At which biaxial strain in the (110) plane does the band gap of RbCl (CsCl type) come to 4.77 eV, within 0.01 eV? Calculations with PBEsol in VASP answer this. Calculations can be run only at the following settings: -2.4, -1.2, 0, +1.2 and +2.4 %.

Starting at 0 %, the calculation gives 4.93 eV.

The value is above the target. With only one run it is not yet clear which direction lowers it, so the next run is at +1.2 %, which gives 4.85 eV.

From the last two runs, a linear estimate places the target near +2.4 %. The run at +2.4 %, the nearest available setting, gives 4.77 eV.

This is within the tolerance, so the search ends here after three runs.